**Finding the strain along [010] under uniaxial stress that gives PbZrO3 (Pnma) the volume per atom we want**

Our task is to find the strain along [010] under uniaxial stress at which PbZrO3 (Pnma) has a volume per atom of 14.208 Å³, within 0.007 Å³. We shall do this by running PET-OMat-S+D3(BJ) calculations in UPET. Each calculation has to use one of the settings listed here: 0, +1, +2 and +3 %.

A first run at +2 % returns 14.253 Å³. With the value currently too high, we can use the fact that stretching a crystal usually gives it more volume. This points us to 0 %, which gives 14.161 Å³.

The last two runs define a straight line, which crosses the target near +1.0 %. The closest setting on offer is +1 %. It gives 14.207 Å³. This is within the tolerance, so the search ends here.